**How to pick, from films that contain titanium, a crystal with a chosen work function**

Which of 11 films that contain titanium has a work function of 3.97 eV, within 0.06 eV? We calculate the work function with PBEsol in the unnamed code, one candidate at a time.

Earlier calculations give the mean nearest-neighbour distance for every candidate, as shown in the following table.

| candidate | crystal structure | film | mean nearest-neighbour distance (Å) |
|---|---|---|---|
| TiNbC(11-20) | P3m1 | 6.1 Å | 2.06 |
| Ti20Al9In6(0001) | – | 11 Å, In at the surface | 2.72 |
| ZrHfTiN3(010) | Imm2 | 8.9 Å | 2.13 |
| HfTiCN(11-20) | R3m | 6.3 Å | 2.03 |
| TiTaNb2C4(110) | P4mm | 11.1 Å | 2.13 |
| Ti3Al2Mo(10-10) | P-3m1 | 11.6 Å | 2.65 |
| TiMo6(110) | C2/m | 8.6 Å | 2.57 |
| TiTaNb2Ru4(010) | – | 12 Å, Ti at the surface | 2.61 |
| ZrTiSi2Ge2(100) | C2 | 6.6 Å | 2.60 |
| Ti2N(101) | I4_1/amd | 11.2 Å | 2.00 |
| TiRu2Si(110) | Heusler | 18.9 Å | 2.54 |

Among films that contain titanium, earlier results show that the work function is mostly larger when the mean nearest-neighbour distance is larger. This guides our choice of candidate.

Starting with TiTaNb2Ru4(010), we get a work function of 3.73 eV. The result is below the target. Following the rule of thumb, we move to a larger mean nearest-neighbour distance and choose Ti20Al9In6(0001) (2.72 Å), which gives 4.44 eV. From a linear estimate through the last two points, the target lay near a mean nearest-neighbour distance of 2.65 Å. The nearest candidate left was Ti3Al2Mo(10-10), with 2.65 Å. Its result was 3.99 eV. This is within the tolerance of the target, so this crystal is the one we were looking for.